# Locating the biaxial strain in the (0001) plane at which ZnS (P6_3mc) attains a given density

The aim of this series is to determine at which biaxial strain in the (0001) plane the density of ZnS (P6_3mc) reaches 3.958 g/cm³, within 0.009 g/cm³. Calculations with MACE-MPA-0 in MACE 0.3.16 are used to answer this. It should be noted that results can be obtained only at -1.6, -0.8, 0, +0.8 and +1.6 %.

The initial run was made at -1.6 % and produced 4.093 g/cm³. The value obtained so far is too high. Since stretching a crystal usually lowers its density, the next run was made at -0.8 %, which gives 4.046 g/cm³. A straight line through the last two runs reaches the target at about +0.70 %. The nearest available setting is +0.8 %, which gave 3.956 g/cm³. The tolerance is met, and the search is accordingly closed.